# Selecting from crystals of space group R-3 that contain oxygen by their minimum direct gaps

Among 10 crystals of space group R-3 that contain oxygen, we look for one whose minimum direct gap comes to 3.12 eV, allowing 0.10 eV. The minimum direct gap is obtained with PBE in ABINIT, candidate by candidate. Values of the mean nearest-neighbour distance, known from earlier calculations, are available for all candidates and are gathered below.

```
candidate  mean nearest-neighbour distance (Å)
LiBiO3                                    2.12
CaMgC2O6                                  1.49
CaMgGe2O6                                 1.95
CaMgSi2O6                                 1.87
Li6MoO6                                   1.92
La2MoO6                                   2.02
La2WO6                                    2.03
Al3GaO6                                   1.88
LiSbO3                                    2.02
SrSnB2O6                                  1.57
```

For crystals of space group R-3 that contain oxygen, earlier results link a larger mean nearest-neighbour distance to a smaller minimum direct gap in most cases. The choice of the next candidate follows this rule.

The first candidate is CaMgC2O6, whose minimum direct gap comes out at 5.49 eV.

Above the target as it is, this result calls for a crystal with a larger mean nearest-neighbour distance. The choice falls on CaMgSi2O6, with 1.87 Å, which gives 5.19 eV.

This is too high, so a crystal with a larger mean nearest-neighbour distance comes next: La2WO6, with 2.03 Å. It gives 3.09 eV.

This crystal is the one sought, and the search ends after three runs.